Finding the biaxial strain in the (111) plane at which InP (zinc blende) reaches a target volume per atom

For InP (zinc blende), a volume per atom of 25.471 Å³ is wanted, within 0.050 Å³. The biaxial strain in the (111) plane that gives it is found from Vashishta calculations in LAMMPS. Calculations can be carried out at -1.5, -0.75, 0, +0.75 and +1.5 %, and at no other settings.

First, 0 % is tried. It gives 25.262 Å³.

+0.75 % is chosen next. The reason is that the current value is too low and stretching a crystal usually gives it more volume. The run at +0.75 % gives 25.493 Å³. The tolerance is met, so no further runs are needed.